# On the choice of strain along [11-20] under uniaxial stress for a given mean nearest-neighbour distance of ZnGeO3 (R3c)

This search seeks the strain along [11-20] under uniaxial stress for which ZnGeO3 (R3c) has a mean nearest-neighbour distance of 1.8945 Å, with a tolerance of 0.0007 Å. Each run is a PBEsol calculation performed in VASP. Within this study, a crystal can be evaluated at -2, -1, 0, +1 and +2 % only.

At 0 %, the initial calculation yields 1.8997 Å. So far the value is too high. It is known that stretching a crystal usually moves its atoms apart. The search therefore moves to -2 %, and the result is 1.8888 Å. Drawing a straight line through the two most recent points, one expects the target at roughly -1.0 %. The run at -1 %, the nearest available setting, gives 1.8941 Å. This agrees with the target of 1.8945 Å within the tolerance, and the search ends after three runs.